Calculations with HISS+SOC in the unnamed code are used to determine the biaxial strain in the (100) plane at which MgGeP2 (I-42d) reaches a minimum direct gap of 2.425 eV, allowing a deviation of 0.010 eV. Calculations are available only at -2, -1, 0 and +1 %, so the answer can be given only in terms of these settings.

A first calculation at 0 % gives a value of 2.351 eV. The value lies below the target, but one run alone cannot show which way to go, and a second run at -1 % therefore follows. It gives 2.278 eV. A linear estimate from the two latest runs gives about +1.0 % for the target, and the nearest available setting, +1 %, produces 2.419 eV. Since this agrees with the target of 2.425 eV within the tolerance, no further runs are needed.